Here it is shown how one of 8 crystals of space group Im-3m that contain rhodium can be found with a Young's modulus within 7.00 GPa of 132.07 GPa. Each calculation is made with PBEsol in VASP and covers a single candidate.

For each candidate, the formation energy has been calculated before. The values are as follows.

```
candidate  formation energy (eV/atom)
Sc4AgRh3                       -0.776
Mg4AuRh3                       -0.479
Al4NiRh3                       -0.956
ZnAl3Rh4                       -0.956
Al4Rh3Ir                       -1.057
Sc4Ag3Rh                       -0.436
Zn3AlRh4                       -0.571
Al4RhIr3                       -0.983
```

From earlier results it is known that, for crystals of space group Im-3m that contain rhodium, the Young's modulus is mostly lower when the formation energy is higher. This rule, which is limited to crystals of space group Im-3m that contain rhodium, is followed here. The calculation is first made for Sc4AgRh3, giving 95.90 GPa. The value is too low. The next candidate is therefore Al4NiRh3, whose formation energy of -0.956 eV/atom is lower, and 135.37 GPa is found for it. This result lies within the tolerance, and the search among the crystals is stopped here after two runs.